We are looking for a crystal with a density of states near the Fermi level of 0.693 states/eV per atom, give or take 0.030 states/eV per atom, among 11 crystals that contain tantalum. Each candidate is calculated in turn with PBEsol, using Quantum ESPRESSO 7.5.

For each candidate, the mean nearest-neighbour distance from previous calculations is listed below.

| candidate | structure | mean nearest-neighbour distance (Å) |
|---|---|---|
| Ta2NbVN4 | Pmm2 | 2.1568 |
| Ta2RuN3 | P-62m | 2.0547 |
| Hf2Ta2NbC5 | R-3m | 2.2417 |
| TaW | CsCl type | 2.7769 |
| Ta2Nb2CrN5 | P-6m2 | 2.1690 |
| Ta2Nb | CdI2 type | 2.8951 |
| ZrTa4N5 | P-6m2 | 2.2127 |
| TaSi2 | fluorite | 2.5954 |
| TiTaAl3Co | Amm2 | 2.6214 |
| TaCoIrRu | Pmmm | 2.6631 |
| YTaBe2Si2 | P-3m1 | 2.3551 |

For crystals that contain tantalum, earlier data show a higher density of states near the Fermi level mostly accompanying a larger mean nearest-neighbour distance. That trend informs which candidate comes next.

1. First up is ZrTa4N5, which gives 0.220 states/eV per atom.
2. Since that is too low, TaSi2 is run next for its larger mean nearest-neighbour distance (2.5954 Å). It gives 0.718 states/eV per atom.

This crystal is the one sought, and the search ends.